## Finding the biaxial strain in the (001) plane that gives VP2O7 (P2_1/c) its wanted volume per atom

For VP2O7 (P2_1/c), we search for the biaxial strain in the (001) plane that yields a volume per atom of 12.55 Å³ within 0.03 Å³, running PBEsol calculations in the unnamed code. Only the settings -2.4, -1.6, -0.8 and 0 % enter the calculations, so the answer must come from among them.

The search starts at -0.8 %, where the result is 12.89 Å³.
The value so far is too high. Since stretching a crystal usually gives it more volume, the search moves to -2.4 %, which gives 12.57 Å³.
The value now falls within the tolerance, which ends the search after two runs.